### Finding the biaxial strain in the (11-20) plane that gives CoNiPd (P3m1) a chosen strain normal to the plane

For CoNiPd (P3m1) we are looking for the biaxial strain in the (11-20) plane that gives a strain normal to the plane of -1.0 %, with a tolerance of 0.3 %. The calculations use EAM in LAMMPS 22 Jul 2025. The settings we can run are -3, -1.5, +1.5 and +3 %, and those are the only ones available to us.

First we try +3 %. The result is -2.3 %. Here the physics tells us where to go: a crystal that is stretched in a plane usually gets thinner across it. Our value is too low, so we step to +1.5 % and get -1.2 %. That is within the tolerance of the target, so the search ends here.